# Picking a crystal by band gap from among crystals that contain oxygen

We have 11 crystals that contain oxygen, and we want the one whose band gap comes to 1.17 eV, give or take 0.20 eV. Each candidate gets its own PBEsol calculation in the unnamed plane-wave code.

We start from what earlier calculations tell us about the formation energy of each candidate:

| candidate | structure | formation energy (eV/atom) |
|---|---|---|
| MgZn2O3 | P6_3mc | -1.8653 |
| Cr2NiO4 | spinel | -1.6148 |
| Y6O | P-31m | -0.8336 |
| ScInSi2O7 | C2 | -2.7778 |
| SiPb6O8 | F-43m | -1.4652 |
| LaYGe2O7 | C2 | -2.6421 |
| ZrHf3O8 | Amm2 | -3.5147 |
| MgCd2SnO4 | P3m1 | -1.3402 |
| YNbO4 | C2/m | -3.1515 |
| Cs6BrCl3O | R-3c | -1.7566 |
| K2NbBiO6 | Pmm2 | -1.8561 |

For crystals that contain oxygen, earlier results suggest that a higher formation energy mostly goes with a smaller band gap. That tells us which candidate to try.

1. We start with YNbO4, and its band gap comes out as 3.37 eV.
2. The result exceeds the target, so a higher formation energy is needed. MgZn2O3 has -1.8653 eV/atom and gives 1.31 eV.

This result is close enough to 1.17 eV, which makes it the crystal we were after.